### Data on AlGa2As2N (I-4m2): biaxial strain in the (001) plane and the resulting volume per atom

This section records a search for the biaxial strain in the (001) plane that brings the volume per atom of AlGa2As2N (I-4m2) to 18.216 Å³, with a tolerance of 0.030 Å³. All runs use PBEsol in VASP. Calculations are available only at the following settings: -1, 0, +1 and +2 %.

At 0 %, the first run yields 18.406 Å³. It is known that stretching a crystal usually gives it more volume. With the current value too high, the next run therefore uses -1 % and returns 18.220 Å³. This meets the target: at -1 % the value is 18.220 Å³.